Using PBEsol in VASP, we look for the strain along [0001] under uniaxial stress that brings the mean nearest-neighbour distance of MgZnO2 (P-6m2) to 2.0059 Å, within 0.0007 Å. Keep in mind, though, that runs are possible at -0.8, 0, +0.8 and +1.6 % and nowhere in between.

We start at -0.8 %, which gives 2.0113 Å. The first run lay at the limit of the available settings, and its value is too high. Of the settings left, +0.8 % is taken next. The result is 2.0016 Å. From the last two runs, a straight line suggests about +0.09 %. So 0 % is next, being the nearest we have, and it comes out at 2.0063 Å. That is within the tolerance of the target, so the search stops here.